It was to be determined which of 8 sheets that contain antimony has an effective electron mass of 0.13 mₑ within 0.01 mₑ. Candidates were calculated one after the other using Quantum ESPRESSO 7.5 at the PBEsol level. From earlier calculations, the following values of band gap are available for the candidates.

```
candidate   band gap (eV)
Hg2Sb2Se5S          0.667
In2SbBr             1.087
In2SbCl             0.965
HgSbSeS2            1.011
HgSbS3              1.228
In2SbF              0.667
HgSbSe3             0.551
In2SbI              1.069
```

Among sheets that contain antimony, a larger band gap has mostly been found together with a larger effective electron mass in earlier results. The choice of the next candidate is guided by this.

1. A first calculation for In2SbCl gave 0.27 mₑ.
2. The value exceeds the target. Accordingly, Hg2Sb2Se5S, whose band gap is smaller at 0.667 eV, was calculated next and yielded 0.15 mₑ.
3. A result above the target was obtained, so HgSbSe3 was selected, having a smaller band gap of 0.551 eV. The calculation gave 0.13 mₑ.

The target of 0.13 mₑ is thus met within the tolerance, and the search is concluded after three runs.